Out of 13 crystals of space group Pm that contain phosphorus, we want the one with a minimum direct gap of 1.39 eV, give or take 0.05 eV. Each candidate gets its own PBE run in Quantum ESPRESSO. Each candidate has a known formation energy from earlier calculations. They are listed below.

| candidate | formation energy (eV/atom) |
|---|---|
| AlGa2TlP4 | -0.2822 |
| AlGa5P6 | -0.4615 |
| Al2Ga6P7N | -0.4127 |
| Al8As7P | -0.5044 |
| Al2GaBP4 | -0.3667 |
| AlGa5As3P3 | -0.4078 |
| AlIn5P6 | -0.2890 |
| Ga8As7P | -0.3542 |
| AlGaIn4P6 | -0.3130 |
| AlGa5As5P | -0.3833 |
| Al2Ga3InP6 | -0.4551 |
| Al8As3P5 | -0.5698 |
| Al2GaInP4 | -0.4629 |

Earlier results for crystals of space group Pm that contain phosphorus show a pattern. Those with a higher formation energy mostly have a smaller minimum direct gap. We use that to pick the next candidate. We start with Al8As3P5. Its minimum direct gap comes out at 1.70 eV. The value is too high, so we move to a higher formation energy. We take Al8As7P (-0.5044 eV/atom) and get 1.46 eV. A linear estimate from the last two results says: formation energy near -0.4853 eV/atom. The nearest candidate left is Al2GaInP4, with -0.4629 eV/atom. Result: 1.32 eV. Here is where the search stands after three runs. Going by the results and the rule that guided us, the crystal we want should have a formation energy between -0.5044 eV/atom and -0.4629 eV/atom. No candidate left to try sits in that window. The closest result was for Al2GaInP4, with 1.32 eV.